Pt2SnSe4S2 (single layer): determination of the share of Se replaced by Te required for a specified lattice parameter b

At what share of Se replaced by Te does Pt2SnSe4S2 (single layer) have a lattice parameter b of 11.2511 Å, within 0.0300 Å? This is determined by calculation, using PBEsol in Quantum ESPRESSO 7.5. Runs are limited to 0, 25, 50, 75 and 100 %, and no intermediate settings are available.

The initial run was made at 75 % and gave 11.3918 Å. The result exceeds the target, but one run cannot show the trend. A second run at 25 % gives 11.1374 Å.

Drawing a straight line through the two most recent results puts the target near 47 %. At 50 %, the closest available setting, the result is 11.2557 Å. That lies within tolerance, and no further runs are needed.